Problem: at which biaxial strain in the (0001) plane does the minimum direct gap of Sr2SiCO6 (R32) reach 3.46 eV, within 0.01 eV? We answer this with calculations using AM05 in ABINIT. The geometries used here come from an earlier relaxation with PBE. Runs are possible only at the settings 0, +1, +2 and +3 %.

Start with a run at +1 %. This gives 3.40 eV.

The result is below the target. To learn which way the value moves, we run at 0 %. This gives 3.46 eV.

This lies within the tolerance, so we are done.